I looked for the share of As replaced by P at which the lattice parameter c of AlAsO4 (P3_121) hits 11.37 Å (tolerance 0.02 Å), using PBE in VASP 6.6.1. Runs are only available at 0, 33.3, 66.7 and 100 %.

Starting at 100 %: 11.17 Å.

Since the starting run used an extreme setting and fell short, everything left lies on one side of it. 66.7 % is next and gives 11.26 Å.

A straight line through the last two runs reaches the target at about 26 %. The nearest available setting is 33.3 %, which gives 11.36 Å.

That is close enough, so the search stops after three runs.